Here the task is to find the biaxial strain in the (0001) plane that brings the minimum direct gap of ZnS (P6_3mc) to 2.063 eV, with a tolerance of 0.005 eV. The runs are done with PBE in VASP. For this question I work with the settings -1.6, -0.8, 0, +0.8 and +1.6 % only, because those are the ones at which a run can be done.

I begin at 0 %, which gives 2.028 eV.

Too low, then. I do not yet know which way to move, so I try -0.8 %, which gives 2.050 eV.

From a straight line through the two latest points I estimate about -1.27 %. So I run at -1.6 %, the nearest setting available, and find 2.062 eV.

This is near enough to 2.063 eV, and the search is finished.

For reference, here are all of these runs in the order I carried them out.

```
strain (%)  minimum direct gap (eV)
0                             2.028
-0.8                          2.050
-1.6                          2.062
```